Calculations with r2SCAN+D3(BJ) in VASP, done one candidate at a time, are used to find which of 12 crystals of four elements has a density of states near the Fermi level of 0.238 states/eV per atom within 0.020 states/eV per atom. All structures were first relaxed with PBE+D3(BJ). The mean atomic mass of each candidate is already known:

```
candidate,structure,mean atomic mass (u)
AuSbPI,Pmc2_1,119.2
GaB3SbN3,Pmm2,33.2
InAgSeO,Pmm2,79.4
SnBi2P2I2,R3m,121.8
InB3SbN3,Pmm2,38.9
GaSbTeSe2,Cm,95.4
GaB3P2N2,Cm,24.0
GaAuSeS,P-6m2,94.4
In2Sb2Te5Se,Cm,119.0
AlAgSeO,Pmm2,57.5
Al2B2AsN3,P3m1,24.1
Zn2Si2Te3Se3,Cm,80.7
```

The choice is guided by earlier results for crystals of four elements: those with a higher mean atomic mass mostly have a higher density of states near the Fermi level.

The first candidate is InAgSeO, with a density of states near the Fermi level of 0.187 states/eV per atom. With the result too low, GaAuSeS is chosen for its higher mean atomic mass of 94.4 u. It returns 0.332 states/eV per atom. Joining the two latest results by a straight line points to a mean atomic mass of roughly 84.7 u. Zn2Si2Te3Se3, with 80.7 u, is nearest among those left and yields 0.250 states/eV per atom. This is the crystal the search was looking for, found after three runs.